The task is to find, among 12 films that contain tellurium, a crystal with an ionisation energy of 6.025 eV, within 0.060 eV. The ionisation energy is computed for one candidate after another, using HSE06@PBE in GPAW 26.7.0. Before these calculations, all structures had been relaxed with PBE. For each candidate, the band gap is known from earlier work. We list them here.

```
candidate         crystal structure                     film  band gap (eV)
ZrGeTe4(110)                 Cmc2_1                    3.8 Å           1.99
ZnCdTeSe(11-20)                 R3m                    4.4 Å           2.82
GeSn2Te2Se(010)              P2_1/m                    6.5 Å           0.95
CdTe(11-20)                wurtzite                    4.7 Å           2.88
Cd2TeS(11-20)                     –   8 Å, Te at the surface           2.56
Mg2ZnTe2S(11-20)               P3m1                    6.5 Å           2.84
Zn3TeSeS(010)                    Cm                    8.2 Å           2.90
Mg2TeSe(001)                      –  12 Å, Se at the surface           1.73
HgTe(10-10)                  P3_221                    6.9 Å           1.22
CdPbTeS(11-20)                  R3m                    8.5 Å           2.41
Te5Se(100)                       C2                   17.5 Å           0.71
Pb3Te2Se(10-10)               P-3m1                    3.9 Å           0.59
```

Earlier results give us a guide for films that contain tellurium. The band gap and the ionisation energy mostly rise together in them. So a larger band gap points to a higher ionisation energy. A first calculation for Te5Se(100) yields an ionisation energy of 5.276 eV. That value is too low. A larger band gap should help, so we try Mg2TeSe(001) (1.73 eV). The result is 5.266 eV. This is unexpected. The result for Mg2TeSe(001) is further from the target, although its band gap pointed the other way. Other factors besides the band gap must matter. We carry on. We are below the target. We therefore move to a larger band gap. The candidate CdTe(11-20) has 2.88 eV and gives 6.040 eV. The value matches the target within the tolerance. This crystal is the one sought, found after three runs.